The goal is an effective electron mass of 0.211 mₑ, within 0.010 mₑ, among 10 crystals that contain gallium. The candidates are calculated one by one with PBE+D3(BJ) in SIESTA. These calculations start from structures that had already been relaxed with PBEsol.

Below is the minimum direct gap of every candidate as obtained in earlier calculations.

<table>
<tr><th>candidate</th><th>minimum direct gap (eV)</th></tr>
<tr><td>Al4Ga4AsP7 (P3m1)</td><td>1.3</td></tr>
<tr><td>Al2GaIn2As5 (R3m)</td><td>0.4</td></tr>
<tr><td>Al2GaInS6 (Pm)</td><td>1.5</td></tr>
<tr><td>Ga5CuS8 (P-42m)</td><td>1.3</td></tr>
<tr><td>AlGaIn2S6 (Cm)</td><td>1.7</td></tr>
<tr><td>Ga2O3 (C2/m)</td><td>2.2</td></tr>
<tr><td>Al2GaInSe6 (Pm)</td><td>0.9</td></tr>
<tr><td>GaAlP2 (Pmc2_1)</td><td>1.6</td></tr>
<tr><td>Ga3SbAsP (Cm)</td><td>0.5</td></tr>
<tr><td>MgGa2GeN4 (I-4)</td><td>2.0</td></tr>
</table>

For crystals that contain gallium, earlier results suggest that the minimum direct gap and the effective electron mass mostly rise together, so those with a larger minimum direct gap tend to have a larger effective electron mass. This guides the choice. The search begins with AlGaIn2S6, at 0.448 mₑ. Because the result is too high, we choose Ga3SbAsP next, whose minimum direct gap of 0.5 eV is smaller. Its value is 0.049 mₑ. A linear estimate based on the last two results points to a minimum direct gap of about 1.0 eV. Among the candidates still open, Al2GaInSe6 (0.9 eV) is nearest, giving 0.208 mₑ. This crystal meets the tolerance, and the search closes after three runs.